# Matching a wanted minimum direct gap across crystals of two elements

Which of 12 crystals of two elements has a minimum direct gap of 1.603 eV within 0.200 eV? Minimum direct gap is calculated one candidate at a time with r2SCAN+D3(BJ) in VASP. Known formation energies of the candidates, taken from earlier calculations, are listed below.

```
candidate  structure  formation energy (eV/atom)
AsS            P-3m1                       -0.10
ZrBr4           P2/c                       -1.82
RuS2            Pa-3                       -0.81
NbCl5           I4/m                       -1.44
ZrS2       CdI2 type                       -1.87
VO4             C2/c                       -1.20
TeI2          rutile                       -0.23
SiGe7           Amm2                        0.01
WSe3         P-42_1m                       -0.01
MgBr2      CdI2 type                       -1.91
ZnSe          P4/nmm                       -0.63
CsCl       rock salt                       -2.29
```

Earlier results for crystals of two elements show that a higher formation energy mostly goes with a smaller minimum direct gap. This guides the choice of candidates.

For AsS, the first candidate, minimum direct gap is 0.206 eV. Since the result falls short, the next pick has a lower formation energy: RuS2 at -0.81 eV/atom, yielding 1.171 eV. A straight line through the last two results puts the target at a formation energy of about -1.13 eV/atom. Nearest among those left is VO4 (-1.20 eV/atom), giving 1.556 eV. This crystal is the one looked for, and the search ends here.